Among 10 crystals of three elements, one is wanted with a mean nearest-neighbour distance of 1.76 Å, give or take 0.04 Å. The mean nearest-neighbour distance comes from SevenNet-0 calculations in SevenNet, run for one candidate at a time.

To guide the choice, the mean atomic mass is known for all candidates:

```
candidate  structure  mean atomic mass (u)
Ba4SrO5       I4/mmm                 71.69
Ta6CN2          P312                125.08
Ge5SnPb4       I-4m2                131.07
Mg5Cd2O7      I4/mmm                 32.74
BaZr3O6       P4/mmm                 50.70
Ni4Si3Ge          Pm                 48.96
ZrSiO4          Fmmm                 30.55
SiGe3O8         Cmmm                 31.16
Li2SeO4         Cmcm                 22.41
Zr3TiO8        I-42m                 37.46
```

As a guide, earlier results show that crystals of three elements with a higher mean atomic mass mostly have a larger mean nearest-neighbour distance. The first crystal calculated is Ba4SrO5. Its mean nearest-neighbour distance is 2.68 Å. That is too high, so the next candidate has a lower mean atomic mass: Li2SeO4, with 22.41 u. It gives 1.78 Å. So this is the crystal in question, and the search stops after two runs.